## Finding the share of Br replaced by Cl that gives Cs2GeSnBr6 (P4/mmm) a chosen mean nearest-neighbour distance

We want the share of Br replaced by Cl at which Cs2GeSnBr6 (P4/mmm) has a mean nearest-neighbour distance of 2.864 Å. A deviation of up to 0.007 Å is acceptable. The calculations use PBEsol in VASP. Only the settings 0, 33.3, 50, 83.3 and 100 % are open to us.

The search starts at 0 %, which gives 3.003 Å.

The first run used an extreme setting. Its value is too high. Only settings on one side remain. The next run uses 33.3 %. It gives 2.957 Å.

Right direction, not yet far enough. The run at 50 % yields 2.924 Å.

Draw a straight line through the last two results. It meets the target near 80 %. We run the nearest setting, 83.3 %, and get 2.888 Å.

We moved in the right direction, but too little. The next setting, 100 %, goes further. The result is 2.863 Å.

This falls within the tolerance. No further runs are needed.